## Setting the volume per atom of BN (zinc blende) by varying the share of N replaced by As

Calculations with PET-MAD-S 1.6 in UPET are used to find the share of N replaced by As at which the volume per atom of BN (zinc blende) equals 6.65 Å³ within 0.40 Å³. Runs are restricted to 0, 25, 50, 75 and 100 %, and the search is confined to these settings.

First, 0 %: the run gives 5.86 Å³.

The search began at the limit of the available settings, and the result there was too low. With only one direction left open, the next run took 50 % and returned 9.62 Å³.

The target lies between the results at 0 % and 50 %, so 25 % comes next. It gives 7.78 Å³.

Between the adjacent settings 0 % and 25 % the result crosses 6.65 Å³, but neither lands within the tolerance, so no available setting fits. The nearest result is 5.86 Å³, from 0 %. A straight line through both results meets the target at roughly 10 %.